In this example we search for a value of the pressure. At that value, the minimum direct gap of Sr2H2BrCl (P4mm) should be 4.43 eV, give or take 0.06 eV. We use HSE06@PBE in GPAW 26.7.0 for every run. The crystal structures were relaxed before these calculations. This was done with another method, PBEsol. Keep in mind that only a few settings are available. They are 0, 4, 8, 12 and 16 GPa.

Our starting point is 0 GPa. There the calculation gives 5.05 eV. The first run sat at one end of the range of settings, and its result came out too high. That leaves settings on one side only. The next run, at 4 GPa, gives 4.72 eV.

A straight line through the two latest points crosses the target at roughly 7.5 GPa. So we go to 8 GPa, the nearest setting. This gives 4.44 eV. That is what we wanted. The target of 4.43 eV is reached within the tolerance, and the search ends after three runs.